We ask at which pressure the volume per atom of Al3GaS4 (I-42m) reaches 17.482 Å³, within 0.100 Å³, and answer with PBEsol calculations in VASP. Runs are available at 0, 2.5, 5 and 7.5 GPa and at no other setting, so the answer must be one of these.

The first run, at 0 GPa, gives 19.622 Å³. The value so far is too high. Since pressure lowers the volume per atom, we move to 2.5 GPa, which gives 18.401 Å³.

We fit a straight line to the last two runs and read off about 4.4 GPa. The run at 5 GPa, nearest to that, gives 17.491 Å³. This result meets the target within the tolerance, and the search ends.